The search is for a crystal among 12 crystals of space group P3m1 whose elastic constant C12 is 41.09 GPa within 4.00 GPa. Calculations with PET-OMat-S in UPET are done for one candidate at a time.

Earlier calculations provide volume per atom for all candidates, as summarised below.

```
candidate,volume per atom (Å³)
Mg3Zn5SeS7,21.7
ScIn2N3,15.6
Ti2Mo2CN3,10.1
Ga5In3N8,13.4
Cd2HgTe2S,33.0
CuAgRh,14.6
MgCd2SeS2,26.3
AlCoIr2,13.5
Co2BrN,14.2
Ni2Cu3Pd4Sn3,15.1
ScGa2N3,12.7
Co2NiMo2Si4,13.9
```

Previous results on crystals of space group P3m1 were used as a guide. For these, a larger volume per atom has mostly been accompanied by a lower elastic constant C12.

A first calculation for Ti2Mo2CN3 yields 144.44 GPa. The value is too high. A candidate with a larger volume per atom, MgCd2SeS2 at 26.3 Å³, was calculated next and yields 38.63 GPa. This is therefore the crystal that was being looked for, with the target of 41.09 GPa met within tolerance.